We search 15 crystals of space group Pmm2 for a mean nearest-neighbour distance of 1.79 Å within 0.03 Å, running PET-MAD-S 1.6 in UPET on one candidate after another.

We have the mean atomic mass for all candidates in advance, as listed here.

```
candidate	mean atomic mass (u)
Sn5C3	78.7
In2CuAg5	104.1
TaVO5	44.6
AlGaPN	35.4
SrTaNO2	62.9
Pb2SeS	131.4
Cu3Ag3Bi2	116.5
ZrWS2	84.8
TiIr4RuW2	160.7
GaIn3SbP3	78.6
HfNbN2	74.9
Cd3Cu5	81.9
Zn2Cd2TeSe2S	84.1
Al5GaSb2As4	62.3
GaBAsP	46.6
```

Earlier results for crystals of space group Pmm2 show that a higher mean atomic mass mostly goes with a larger mean nearest-neighbour distance. This guides the choice of the next candidate.

The first candidate is ZrWS2, with a mean nearest-neighbour distance of 2.52 Å.

That is too high, so the next candidate has a lower mean atomic mass: TaVO5, at 44.6 u. It gives 1.79 Å.

This crystal satisfies the target of 1.79 Å within the tolerance, and the search closes after two runs.